Tuning the work function of Al3Ag (Cu3Au type) by thickness of a film with (111) faces

At which thickness of a film with (111) faces does the work function of Al3Ag (Cu3Au type) come to 4.249 eV, within 0.010 eV? I used PBE+D3 calculations in CP2K to find out. For the structures I relied on a prior relaxation with PBEsol. Calculations are possible at 4.7, 7, 9.3 and 11.6 Å only, and at no other setting.

The first run, at 11.6 Å, gives 3.987 eV. At the extreme setting used first, the result was too low. I therefore turned to the remaining side and ran 9.3 Å, which gives 4.050 eV.

The last step went the right way but not far enough, so I ran 4.7 Å, further on. It gives 4.243 eV. The run at 4.7 Å gives 4.243 eV and meets the target of 4.249 eV, after three runs.